This search determines the strain along [110] under uniaxial stress that gives RbBr (CsCl type) a mean nearest-neighbour distance of 3.536 Å within 0.001 Å. Each run is a SevenNet-l3i5+D3(BJ) calculation in SevenNet 0.13.0. The available settings are limited to 0, +0.75, +1.5 and +2.25 %.

The initial run is at 0 %. It gives 3.563 Å. The first run used the setting at one end of the range. Its value was too high. Only settings on one side are left, so +0.75 % is next. It gives 3.554 Å.

Fitting a straight line to the last two results puts the target near +2.25 %. The run is made at +2.25 %, the nearest available setting, giving 3.536 Å. This run is within the tolerance. No further settings are tried.